Out of 10 sheets that contain sulfur, we look for one with an electron affinity of 3.734 eV, within 0.050 eV, and compute the electron affinity one candidate at a time with HSE06 in VASP 6.6.1. We take the crystal structures as relaxed beforehand with PBE+D3(BJ), and compute everything here on top of them. We know the band gap of every candidate from earlier calculations. The table shows them.

```
candidate                        form  band gap (eV)
PtSnS4                       3 layers          1.777
ZrHf3Se4S4               single layer          1.366
GaInSeS                  single layer          2.278
ZnCdP2S6                     2 layers          3.251
Pt3SnS8                  single layer          2.319
WS2                          2 layers          1.988
Al2Cu2Bi2S3Cl8           single layer          2.332
W3MoS8                   single layer          2.461
Bi2Se2S                      2 layers          0.953
SnS2            turned 180°, S over S          2.274
```

If we look at earlier results for sheets that contain sulfur, a larger band gap mostly comes with a smaller electron affinity. We choose the next candidate with that in mind.

Our first calculation, for GaInSeS, gives an electron affinity of 4.110 eV. That is too high, so we pick a crystal with a larger band gap: Al2Cu2Bi2S3Cl8, at 2.332 eV, which gives 4.638 eV. Here Al2Cu2Bi2S3Cl8 pulls us away from the target, contrary to what band gap suggests. So band gap is not all that matters, and we continue. Since we're above the target, we try ZnCdP2S6, with its larger band gap of 3.251 eV. It gives 3.559 eV. That lands too low. We choose W3MoS8, which has a smaller band gap of 2.461 eV, and get 3.708 eV. That is the one we want, so we stop the search after four runs.